Target: a longitudinal speed of sound of 4.36 km/s ± 0.07 km/s, among 12 crystals that contain magnesium. Each longitudinal speed of sound is calculated individually with PET-OMat-S in UPET 0.3.1.

The candidates and their known mean atomic masses are listed here.

\begin{tabular}{lrr}
\hline
candidate & structure & mean atomic mass (u) \\
\hline
Mg2Zn2Te2SeS & Pm & 68.2 \\
Li2MgBi & P4/mmm & 61.8 \\
Mg4TeSe2S & Pm & 51.9 \\
Mg5HgS6 & P3m1 & 42.9 \\
LiMgPd2 & Heusler & 61.0 \\
Mg4TeSeS2 & P3m1 & 46.0 \\
MgZn2CdS4 & Amm2 & 49.5 \\
MgHg4SeS4 & R3m & 103.4 \\
MgAs2P2 & P2\_1/c & 47.2 \\
Sr2Mg3CdBi2Sb2 & Cm & 102.2 \\
LuYMgAl & F-43m & 78.8 \\
MgAl4CoO8 & F-43m & 22.8 \\
\hline
\end{tabular}

Previous results for crystals that contain magnesium show mean atomic mass and longitudinal speed of sound moving in opposite directions in most cases, with a higher mean atomic mass usually paired with a lower longitudinal speed of sound. This guides the selection.

1. For MgZn2CdS4, the first candidate, the calculated longitudinal speed of sound is 5.05 km/s.
2. The result is above the target. We move to a higher mean atomic mass and try LiMgPd2 (61.0 u), which gives 4.37 km/s.

It is the crystal that was looked for, found after two runs.